## Share of As replaced by Sb required for a target maximum zone-centre vibration frequency in Ga4As3P (P-43m)

Search over share of As replaced by Sb for Ga4As3P (P-43m). Goal: maximum zone-centre vibration frequency 307.71 cm⁻¹ ± 2.00 cm⁻¹. Each run uses PET-OMat-S in UPET 0.3.1. Runs are available only at 0, 33.3, 66.7 and 100 %.

Starting at 0 %, the calculation gives 320.68 cm⁻¹.

Run one sat at the edge of the available settings and came out too high. With one side left to search, 33.3 % is next. Result: 306.83 cm⁻¹. This meets the target of 307.71 cm⁻¹ within tolerance, so no further runs are needed.